The search here runs through 14 crystals of space group Fm-3m, looking for a volume per atom of 13.0 Å³ within 1.0 Å³. Each candidate is calculated in turn with SevenNet-l3i5, using SevenNet. Known values of mean atomic mass for all candidates are collected below.

| candidate | mean atomic mass (u) |
|---|---|
| TiPd7 | 99 |
| TiRh7 | 96 |
| Tl2SnI6 | 143 |
| Ba2NbInO6 | 58 |
| Ba2TaInO6 | 67 |
| Sr2HfPbO6 | 66 |
| ZrHfCd2O6 | 59 |
| K2NbBiO6 | 48 |
| Cs2TlBiBr6 | 116 |
| Mg2NbAlO6 | 26 |
| Ba2RuSnO6 | 59 |
| ZrRuPb2O6 | 70 |
| Ba2VInO6 | 54 |
| Ca2NbAlO6 | 30 |

Earlier results for crystals of space group Fm-3m show that those with a higher mean atomic mass mostly have a larger volume per atom as well, which helps guide the choice.

To begin, Sr2HfPbO6 is calculated. Its volume per atom is 14.9 Å³. Since the value is above the target, ZrHfCd2O6 follows, its mean atomic mass of 59 u being lower. It returns 14.1 Å³. Too high, then. Next is Ba2VInO6, whose mean atomic mass of 54 u is lower, and it yields 14.0 Å³. This is the crystal the search was looking for, found after three runs.